The biaxial strain in the (100) plane at which the band gap of Si3GeO8 (C2/m) reaches 3.9 eV, within 0.1 eV, was determined from PBE calculations performed with GPAW 26.7.0. Only the settings -3, -1.5, 0, +1.5 and +3 % could be sampled in the calculations.

The search was started at -3 %, where 4.3 eV was found. The first run sat at the edge of the available settings and exceeded the target. The search therefore moved inward to -1.5 %, where the result was 3.9 eV. Agreement within the tolerance was thereby reached after two runs, and the search was ended.